**Locating a target band gap among crystals that contain sulfur**

The search is for a crystal among 9 crystals that contain sulfur whose band gap is 1.140 eV, within 0.010 eV. Candidates are calculated one at a time with OFR2 in VASP 6.6.1. The crystal structures had been relaxed beforehand with HSE06+D3. The following table gives the known mean atomic mass of every candidate.

| candidate | mean atomic mass (u) |
|---|---|
| InSbS (Pm) | 90 |
| BiS2 (C2/m) | 91 |
| SbS2 (C2/m) | 62 |
| BiSbS4 (Cm) | 76 |
| In4Sb4Se3S (Cm) | 101 |
| In2Sb2SeS (Pm) | 97 |
| H4CSN2 (Pnma) | 10 |
| In4Sb4SeS3 (Cm) | 93 |
| InS (R-3m) | 73 |

Previous results for crystals that contain sulfur show mean atomic mass and band gap mostly moving in opposite directions, those with a higher mean atomic mass having a smaller band gap. This guides the selection.

The calculation for the first candidate, InSbS, yields 0.930 eV. Since the value is too low, BiSbS4 is chosen next for its lower mean atomic mass of 76 u. It yields 1.143 eV. The result agrees with 1.140 eV within the tolerance, which identifies this crystal as the one sought.